Screening of crystals of two elements for exciton binding energy

The search seeks, among 10 crystals of two elements, one with an exciton binding energy of 2.623 eV to within 0.100 eV, calculating each candidate in turn with HSE06+BSE in VASP. Structures had previously been relaxed with HSE06+D3.

Earlier calculations give the following energies of the first bright exciton for the candidates.

```
candidate         first bright exciton (eV)
CS14 (R-3m)                             2.8
ZrS2 (CdI2 type)                        2.2
HfS2 (CdI2 type)                        2.5
H4C5 (P2_1/c)                           3.1
AlS (P6_3/mmc)                          2.8
SeC (Pnma)                              3.3
CS2 (Pnma)                              3.4
GeF4 (C2/c)                             5.1
CS2 (Pbcn)                              3.3
Se2C (P4_2/mnm)                         2.6
```

The choice is guided by earlier results for crystals of two elements, in which the exciton binding energy is mostly larger where the energy of the first bright exciton is higher. AlS is taken first and gives 0.459 eV. Too low, so the search turns to a higher energy of the first bright exciton, choosing CS2 (Pnma) (3.4 eV), which gives 3.050 eV. Too high, so the search turns to a lower energy of the first bright exciton, choosing H4C5 (3.1 eV), which gives 1.352 eV. Since the value is too low, SeC follows, with its higher energy of the first bright exciton of 3.3 eV. The result is 2.610 eV. This meets the target of 2.623 eV within the tolerance, so the crystal is the one looked for.